# Finding the share of Ge replaced by Si that gives Ge (diamond) a chosen maximum zone-centre vibration frequency

The aim is to find the share of Ge replaced by Si that brings the maximum zone-centre vibration frequency of Ge (diamond) to 493.14 cm⁻¹, to within 5.00 cm⁻¹. Each run is a calculation with PBE in GPAW. Calculations are available only at 37.5, 50, 87.5 and 100 %.

At 37.5 %, the first calculation gives 393.82 cm⁻¹. The search began at the end of the range of settings, where the result came out too low. This leaves settings on one side only. With 87.5 % the calculation gives 491.44 cm⁻¹. The target is reached within the tolerance, and the search finishes here.